Among 14 crystals of space group Cc, I searched for one with a minimum direct gap of 4.0 eV, within 0.1 eV. The calculations used HSE06@PBE in GPAW, one candidate per run. The geometries come from an earlier relaxation with PBEsol. That is not the method behind the values here.

Each candidate's mean atomic mass is already available. I list them below.

<table>
<tr><th>candidate</th><th>mean atomic mass (u)</th></tr>
<tr><td>Al2S3</td><td>30.03</td></tr>
<tr><td>Ga3SbAs2</td><td>80.13</td></tr>
<tr><td>SiO2</td><td>20.03</td></tr>
<tr><td>BaB2S4</td><td>41.03</td></tr>
<tr><td>BaPCl</td><td>67.92</td></tr>
<tr><td>Mg2SiSnO6</td><td>29.14</td></tr>
<tr><td>LiNbSO2</td><td>32.78</td></tr>
<tr><td>SiGe</td><td>50.36</td></tr>
<tr><td>Ga2Se3</td><td>75.27</td></tr>
<tr><td>InAuS3</td><td>81.59</td></tr>
<tr><td>SrLa2P2Cl2</td><td>71.18</td></tr>
<tr><td>BaPI</td><td>98.40</td></tr>
<tr><td>GaBTeO2</td><td>48.03</td></tr>
<tr><td>Hf2SiN4</td><td>63.01</td></tr>
</table>

I went by a trend seen in earlier results for crystals of space group Cc. Those with a higher mean atomic mass mostly have a smaller minimum direct gap.

The first candidate is SrLa2P2Cl2. Its minimum direct gap comes out as 1.9 eV. That is too low. So the next candidate has a lower mean atomic mass: GaBTeO2, at 48.03 u. It gives 1.7 eV. GaBTeO2 took the result further from the target. That shows the mean atomic mass is only a rough guide. We are below the target, so I chose SiO2, which has a lower mean atomic mass (20.03 u). The calculation gives 7.4 eV. A straight line through the last two points suggests a mean atomic mass of about 36.73 u. So I took LiNbSO2, at 32.78 u, the closest remaining match. That gives 2.0 eV. From the last two runs, a linear estimate gives a mean atomic mass of roughly 28.06 u. Mg2SiSnO6 has 29.14 u, the nearest of those left. The result is 4.0 eV. That settles it, after five runs in total.